This section determines the biaxial strain in the (001) plane at which HfSi2GeO8 (I-4m2) attains a strain normal to the plane of 0.6 %, within 0.1 %, using MACE-MPA-0+D3(BJ) calculations carried out in MACE. Calculations are available at -1.6, -0.8, +0.8 and +1.6 % and at no other settings.

The search opens with a run at −1.6 %, which gives 1.3 %. It is known that a crystal that is stretched in a plane usually gets thinner across it. Given a value that is too high, the search turns to −0.8 %, where the result is 0.6 %. The target of 0.6 % is thereby met within the tolerance, after two runs in all.